### Which strain along [001] under uniaxial stress gives BaSnO3 (cubic perovskite) the wanted minimum direct gap

Goal: find the strain along [001] under uniaxial stress at which the minimum direct gap of BaSnO3 (cubic perovskite) reaches 1.968 eV, within 0.009 eV. Calculations with G0W0@PBE in VASP 6.6.1 are used to answer this. Relaxation of the structures was done separately, with PBE, ahead of these runs. Available settings for the runs: -1.5, -1, -0.5 and 0 %, and no others.

First run at −1.5 %: 2.041 eV. With the starting run at the edge of the range and its value too high, all remaining candidates lie on one side. Result for −0.5 %: 1.947 eV. The target lies between the results at −1.5 % and −0.5 %, so the next run is at −1 %, between the two. It gives 1.993 eV. Closing this search with no hit. Best result is 1.947 eV from −0.5 %. The target, 1.968 eV, falls between the results for the adjacent settings −1 % and −0.5 %, and a straight line between them would reach it near −0.73 %.

Every run mentioned above appears in the table below, in run order.

```
strain (%)	minimum direct gap (eV)
-1.5	2.041
-0.5	1.947
-1	1.993
```